I want to find the biaxial strain in the (001) plane at which Al4NiRhIr2 (P4mm) has a density of states near the Fermi level of 0.349 states/eV per atom, to within 0.004 states/eV per atom. The runs use PBEsol in FLEUR. Before these calculations, all structures were relaxed with PBE. For reference, the settings that can be run are 0, +0.75, +1.5 and +2.25 %. Values in between cannot be computed directly.

Starting at 0 %, the calculation gives 0.414 states/eV per atom.
The value from the first run, taken at an end of the range, was too high. The settings left to try all lie on the same side of it. Of these, +1.5 % is next, with a result of 0.350 states/eV per atom.
This lies within the tolerance of the target, so the search ends here.